The target is a net spin moment per atom of 1.695 μB for FePt (P4/mmm), with an accepted deviation of 0.004 μB. The required thickness of a film with (110) faces is found from a series of AM05 calculations in SIESTA. Relaxed structures from PBEsol served as input for the calculations reported here. Runs are possible at the following settings only: 3.8, 5.7, 7.6 and 9.5 Å.

Starting at 7.6 Å, the first result is 1.710 μB. The result is too high, and one run does not show which way the setting should be changed. A second run is therefore made at 3.8 Å, giving 1.776 μB.

Moving in the opposite direction, a run at 9.5 Å is made, giving 1.695 μB. This is within the tolerance around the target of 1.695 μB, and the search is ended after three runs.